# Matching a wanted shear modulus among crystals with the cubic perovskite structure

Which of 11 crystals with the cubic perovskite structure has a shear modulus of 18.40 GPa, within 3.00 GPa? To answer this, the candidates are calculated one at a time with PBEsol in GPAW.

The table below lists the formation energy of each candidate. These values come from earlier calculations.

```
candidate  formation energy (eV/atom)
CsMgF3                          -3.20
HfGeO3                          -2.14
CsSnI3                          -1.12
CsPbI3                          -1.17
CsPbCl3                         -1.56
BaVO3                           -2.74
KMnF3                           -2.46
CsScBr3                         -1.79
KPbF3                           -2.39
CsPbBr3                         -1.42
CsScCl3                         -2.03
```

The choice is guided by earlier results. For crystals with the cubic perovskite structure, those with a higher formation energy mostly show a lower shear modulus.

HfGeO3 is the first candidate. Its shear modulus is 77.99 GPa.

This lies above the target. A crystal with a higher formation energy is tried next: CsPbI3, at -1.17 eV/atom. The result is 7.57 GPa.

A straight line through the last two results puts the target at a formation energy of about -1.32 eV/atom. Of the candidates left, CsPbBr3 comes nearest, at -1.42 eV/atom. It gives 8.77 GPa.

This lies below the target. A crystal with a lower formation energy is tried next: CsPbCl3, at -1.56 eV/atom. The result is 10.17 GPa.

The result is too low. The next candidate is CsScBr3, with a lower formation energy of -1.79 eV/atom. It gives 17.65 GPa.

This crystal fits. Five runs were made in all.